The question here is at which biaxial strain in the (0001) plane the mean nearest-neighbour distance of Cd2SeS (P3m1) reaches 2.5769 Å, within 0.0007 Å. We answer it with calculations using PET-OMat-S+D3(BJ) in UPET. Keep in mind that runs exist for -1, -0.5, 0, +0.5 and +1 % only.

The first run, at 0 %, gives 2.5802 Å. We know that stretching a crystal usually moves its atoms apart. With the value too high, the next run uses -1 % and gives 2.5731 Å. A linear estimate from the last two runs puts the target near -0.46 %. We use the closest available setting, -0.5 %, and get 2.5766 Å. Since this is within the tolerance, the search is complete.